### Finding the strain along [100] under uniaxial stress that gives Zr2TiMoSi8 (P2) a target mean nearest-neighbour distance

This search looks for the strain along [100] under uniaxial stress at which Zr2TiMoSi8 (P2) reaches a mean nearest-neighbour distance of 2.5637 Å, within 0.0009 Å. I ran the calculations with PBE in VASP. My runs are restricted to a fixed set of settings, namely -1, 0, +1 and +2 %.

I began with a run at +2 %, which gave 2.5751 Å.

The last value was too high. Because stretching a crystal usually moves its atoms apart, I chose 0 % for the next run, and it gave 2.5640 Å. The result lies within the tolerance of the target, so no further runs are needed.